**Determination of the share of Sn replaced by Se that yields a target gap between filled and empty levels in SnS2 (P6_3mc)**

This study seeks the share of Sn replaced by Se that brings the gap between filled and empty levels of SnS2 (P6_3mc) to 1.926 eV, within 0.060 eV, by means of HSE06+D3 calculations with VASP 6.6.1. Calculations could be carried out only at 0, 5.56, 12.5 and 25 %.

An initial calculation at 12.5 % yields 1.753 eV.

The value lies below the target. To establish the direction of change, a second run at 5.56 % is made, giving 2.074 eV.

Results for the neighbouring settings 5.56 % and 12.5 % lie on either side of the target of 1.926 eV, and neither is within the tolerance. The best available setting is thus 5.56 %, which gives 2.074 eV. Interpolating linearly between the two results yields an estimate of about 8.8 %.